The aim is to find, among 8 crystals of space group Amm2, one whose density of states near the Fermi level equals 0.52 states/eV per atom within 0.03 states/eV per atom. Candidates are calculated one at a time with revPBE, using SIESTA.

Below, each candidate is listed with its known mean atomic mass.

\begin{tabular}{lr}
\hline
candidate & mean atomic mass (u) \\
\hline
Ni5CuBi2 & 96.87 \\
TiVSi4 & 35.19 \\
Ni5CuSb2 & 75.07 \\
BaCaNb2O6 & 45.92 \\
ZrTiSi4 & 41.91 \\
ZrTaSi4 & 64.09 \\
Ni3Pd2RuSi3 & 63.80 \\
ZrNbSi4 & 49.41 \\
\hline
\end{tabular}

For crystals of space group Amm2, earlier results indicate that the density of states near the Fermi level is mostly higher where the mean atomic mass is higher. This trend guides the search. For Ni5CuBi2, the first candidate, the density of states near the Fermi level comes out as 1.13 states/eV per atom. To lower the result, we select ZrNbSi4, with a lower mean atomic mass of 49.41 u. Its value is 0.47 states/eV per atom. Since the result falls short of the target, the next candidate has a higher mean atomic mass. This is Ni3Pd2RuSi3 (63.80 u), which gives 0.51 states/eV per atom. With a result matching 0.52 states/eV per atom, this crystal is the one sought, identified after three runs.